Among 15 films with (11-20) faces that contain oxygen, the task is to find one with an ionisation energy of 6.409 eV, within 0.100 eV. The ionisation energy is calculated with PBE in VASP, one candidate at a time. From earlier calculations, the mean nearest-neighbour distance is already known for each candidate. The values are as follows.

\begin{tabular}{lrrr}
\hline
candidate & crystal structure & film & mean nearest-neighbour distance (Å) \\
\hline
Sr2SO(11-20) & R-3m & 7.9 Å & 2.503 \\
MgAlGaO4(11-20) & R3m & 6.3 Å & 1.867 \\
BaHgO2(11-20) & R-3m & 6.3 Å & 2.145 \\
BaMgC2O6(11-20) & R-3m & 5.1 Å & 1.501 \\
Y2O3(11-20) & P-3m1 & 3.7 Å & 2.121 \\
AlInCu2O4(11-20) & P-3m1 & 6.2 Å & 1.871 \\
Al2CO(11-20) & P-6m2 & 8.7 Å & 1.945 \\
LiO(11-20) & P6\_3/mmc & 4.7 Å & 1.730 \\
AlInO3(11-20) & R3c & 10.4 Å & 1.924 \\
KGdSeO(11-20) & R3m & 7.7 Å & 2.454 \\
La2ScAlO6(11-20) & R-3 & 11.2 Å & 2.019 \\
LaLu2AlO6(11-20) & – & 8 Å, Al at the surface & 1.958 \\
MgO(11-20) & P6\_3/mmc & 7.0 Å & 1.994 \\
Tl2CO(11-20) & P3m1 & 3.8 Å & 2.207 \\
ScAlO3(11-20) & R3c & 5.1 Å & 1.880 \\
\hline
\end{tabular}

In earlier results for films with (11-20) faces that contain oxygen, the mean nearest-neighbour distance and the ionisation energy mostly move in opposite directions, so that a larger mean nearest-neighbour distance tends to mean a lower ionisation energy. The candidates are picked with this in mind. The search begins with LiO(11-20). Its ionisation energy is 4.424 eV. That is too low. A candidate with a smaller mean nearest-neighbour distance is needed, so BaMgC2O6(11-20) (1.501 Å) comes next and gives 6.364 eV. This crystal meets the requirement, and the search ends here.